Aim: find which of 15 crystals that contain chromium has a maximum zone-centre phonon frequency without LO shift of 640.91 cm⁻¹, within 20.00 cm⁻¹. The maximum zone-centre phonon frequency without LO shift is calculated with PBEsol in VASP, one candidate at a time. Table: mean nearest-neighbour distance for each candidate, from earlier calculations.

```
candidate,mean nearest-neighbour distance (Å)
CrSnO4 (Cmmm),1.93
NbCrSi (P3m1),2.47
MgCr2S4 (spinel),2.39
KCrO2 (R-3m),2.17
TiCrH (Amm2),1.82
TiCrN (P3m1),1.97
ZrCrN2 (P-6m2),2.13
CrMoN2 (P4/mmm),2.09
K3NaCr2O8 (P-3m1),1.91
CrMoC2 (P-3m1),2.08
NbCrN2 (P4/mmm),2.11
CsCr2P2 (I4/mmm),2.57
LiCrO2 (R-3m),2.02
Cr3Ge (Pm-3n),2.33
Cr3AlN (Pm-3m),2.05
```

Earlier results for crystals that contain chromium show a trend. Those with a larger mean nearest-neighbour distance mostly have a lower maximum zone-centre phonon frequency without LO shift. This guides the choice of candidates.

Run 1 is for CrMoC2. It gives 732.49 cm⁻¹. Above the target. Next candidate: ZrCrN2, with a larger mean nearest-neighbour distance of 2.13 Å. Result: 628.42 cm⁻¹. This is the crystal we were looking for. No further candidate is needed.